The density we want: a search through crystals that contain titanium

You want to know which of 12 crystals that contain titanium comes to a density of 7.3 g/cm³, give or take 0.3 g/cm³. I work through them one at a time with r2SCAN+rVV10 in VASP. I start from the known mean atomic mass of the candidates, listed here.

| candidate | mean atomic mass (u) |
|---|---|
| TiBrN (Pmmn) | 47.3 |
| TiCo (WC type) | 53.4 |
| TiNbCN (P3m1) | 41.7 |
| TiNb (WC type) | 70.4 |
| TiTe2 (P6_3mc) | 101.0 |
| LaTiO3 (cubic perovskite) | 47.0 |
| ZrTiPb2O6 (Fm-3m) | 64.9 |
| TiVSi4 (F222) | 35.2 |
| HfTiSiGe (Pmmm) | 81.8 |
| TiTaRu2 (P4/mmm) | 107.7 |
| Ba2HfTiO6 (P4/mmm) | 59.7 |
| TiAu (CsCl type) | 122.4 |

The choice follows a trend from earlier results for crystals that contain titanium: a higher mean atomic mass mostly comes with a higher density. The first candidate is TiCo, with a density of 6.7 g/cm³. Since the result lies below the target, I pick Ba2HfTiO6, whose mean atomic mass is higher at 59.7 u. It gives 7.3 g/cm³. This lies within the tolerance, so the search ends with this crystal after two runs.